The question is which pressure brings the minimum optical phonon frequency of ZnPt (P4/mmm) to 172.85 cm⁻¹ within 1.00 cm⁻¹. I calculate this with PBE in VASP. My calculations cover 0, 3, 6, 9 and 12 GPa and nothing else.

I start at 0 GPa, which gives 147.48 cm⁻¹. The first run uses the setting at one end of the range and gives a value that is too low. Only settings on one side remain, so 6 GPa comes next. It gives 161.18 cm⁻¹.

From a straight line through the last two points, the target should lie at about 11.1 GPa. The closest setting I can use is 12 GPa, and it gives 173.44 cm⁻¹. This is within the tolerance, so I stopped after three runs.